Tuning the maximum zone-centre phonon frequency without LO shift of SnO (P4/nmm) by biaxial strain in the (001) plane

The question is which biaxial strain in the (001) plane brings the maximum zone-centre phonon frequency without LO shift of SnO (P4/nmm) to 434 cm⁻¹, within 1 cm⁻¹. Each run uses PBE+D3(BJ) in VASP. Only the settings 0, +0.5, +1 and +1.5 % are available for runs.

The first run, at 0 %, gives 452 cm⁻¹.

The first run used the extreme setting and gave a value that is too high, so only settings on one side remain. The next is +1 %, which gives 434 cm⁻¹. That meets the target of 434 cm⁻¹ within tolerance. The search stops here, after two runs.